Search over 15 films with (110) faces for a surface energy of 0.641 J/m² within 0.080 J/m². Method: PET-OMAD-S+D3(BJ) in UPET, one candidate per run.

From earlier calculations, the candidates have the following mean nearest-neighbour distances.

```
candidate	crystal structure	film	mean nearest-neighbour distance (Å)
CdTe(110)	zinc blende	6.9 Å	2.7555
Al2Fe(110)	I4/mmm	10.5 Å	2.4162
AlSb(110)	zinc blende	19.6 Å	2.6312
HfSiO4(110)	F-43m	5.8 Å	1.6655
ScInN2(110)	P4/mmm	4.6 Å	2.1751
GaAlSb2(110)	I-42d	4.3 Å	2.6077
BAs(110)	zinc blende	11.9 Å	2.0300
YSc2N3(110)	I4/mmm	9.3 Å	2.1963
AlN(110)	zinc blende	6.2 Å	1.8214
HfC(110)	zinc blende	8.9 Å	2.1147
Cd2SeS(110)	I-42d	8.4 Å	2.4941
SnO2(110)	rutile	10.1 Å	2.0212
InAs(110)	zinc blende	12.9 Å	2.6033
NaLiCl2(110)	P4/mmm	10.7 Å	2.5422
GaCuSe2(110)	I-42d	5.9 Å	2.3431
```

Earlier results for films with (110) faces show that those with a larger mean nearest-neighbour distance mostly have a lower surface energy. This guides the choice.

Start with NaLiCl2(110): 0.327 J/m². The result is too low. GaCuSe2(110), with the smaller mean nearest-neighbour distance of 2.3431 Å, follows and gives 0.649 J/m². The result meets 0.641 J/m² within the tolerance, and this crystal is the one looked for.